### Choice of share of Mg replaced by Au to reach a specified maximum gap near the Fermi level for Mg5ZnO6 (C2/m)

The aim is to find the share of Mg replaced by Au at which the maximum gap near the Fermi level of Mg5ZnO6 (C2/m) reaches 1.0 eV, to within 0.1 eV. This is answered with PBEsol calculations in Quantum ESPRESSO. Only the settings 0, 6.67, 10 and 20 % are available for these runs.

Starting at 0 % yields 3.6 eV. Next is 6.67 %, which gives 1.0 eV. It was chosen because the first run, at an extreme of the range, gave a value above the target, so only one side of the range was left to search. The target is reached to within tolerance, and the search ends.